Target: a volume per atom of 20.821 Å³, within 0.200 Å³. The candidates are 10 crystals of space group P-4m2 that contain sulfur. Their volume per atom is calculated one by one with PET-OMAD-S in UPET.

The table below gives the known mean atomic mass of each candidate.

```json
[
  {"candidate": "CdHgS2", "mean atomic mass (u)": 94.28},
  {"candidate": "Zn6Te4SeS", "mean atomic mass (u)": 84.48},
  {"candidate": "Zn6SeS5", "mean atomic mass (u)": 52.63},
  {"candidate": "AgGaS2", "mean atomic mass (u)": 60.43},
  {"candidate": "CdZnS2", "mean atomic mass (u)": 60.48},
  {"candidate": "Cd3HgS4", "mean atomic mass (u)": 83.26},
  {"candidate": "MgHgS2", "mean atomic mass (u)": 72.25},
  {"candidate": "Zn2SeS", "mean atomic mass (u)": 60.45},
  {"candidate": "In3CuSb2S2", "mean atomic mass (u)": 89.46},
  {"candidate": "Li2CuAgS2", "mean atomic mass (u)": 41.57}
]
```

Earlier results for crystals of space group P-4m2 that contain sulfur show a trend. Those with a higher mean atomic mass mostly have a larger volume per atom. This guides the choice. The rule applies only to crystals of space group P-4m2 that contain sulfur.

The opening candidate is Zn6SeS5, with a result of 19.720 Å³. The result is below the target. So a crystal with a higher mean atomic mass comes next: AgGaS2, at 60.43 u. It yields 20.925 Å³. This is the crystal sought. The search is complete.